## Control of band gap in C (diamond) by thickness of a hydrogen-capped film with (111) faces

We determine, with PBE calculations in GPAW, the thickness of a hydrogen-capped film with (111) faces that brings the band gap of C (diamond) to 2.630 eV within 0.020 eV. The available settings are limited to 4.1, 10.3, 16.5 and 22.6 Å.

At 22.6 Å, the first run yields 2.548 eV. The value from the first run, at the end of the range, is too low. The search therefore continues on the one remaining side with 16.5 Å, which yields 2.623 eV. This meets the target of 2.630 eV within the tolerance, and no further runs are needed.